Sought: a crystal, out of 12 sheets that contain iron, whose maximum atomic spin moment is within 0.10 μB of 3.05 μB. Method: PBE. Program: the unnamed code. One candidate per run. Table: mean nearest-neighbour distance of the candidates, from earlier calculations.

| candidate | mean nearest-neighbour distance (Å) |
|---|---|
| FeBr2 | 2.62 |
| Cr2InFeBr4O4 | 2.20 |
| Cr2InFeO4F4 | 2.01 |
| Cr2InFeCl4O4 | 2.15 |
| Fe2AsPTe6 | 2.51 |
| FeAu2SiS4 | 2.24 |
| FeCl2 | 2.47 |
| InFe3Cl4O4 | 2.13 |
| FeAsTe3 | 2.56 |
| CdFeBr4 | 2.68 |
| FeSbSe4 | 2.50 |
| CrInFe2Cl4O4 | 2.12 |

The selection uses a trend seen in earlier results for sheets that contain iron: a larger mean nearest-neighbour distance mostly comes with a smaller maximum atomic spin moment.

FeAsTe3 is taken first. Result: 0.74 μB. The value is below the target. The next candidate, Cr2InFeCl4O4, has a smaller mean nearest-neighbour distance (2.15 Å) and gives 3.67 μB. Linear estimate from the last two points: target at a mean nearest-neighbour distance of about 2.24 Å. Closest remaining candidate: FeAu2SiS4, at 2.24 Å. Result: 3.11 μB. With a deviation from 3.05 μB inside the tolerance, this crystal is the one sought.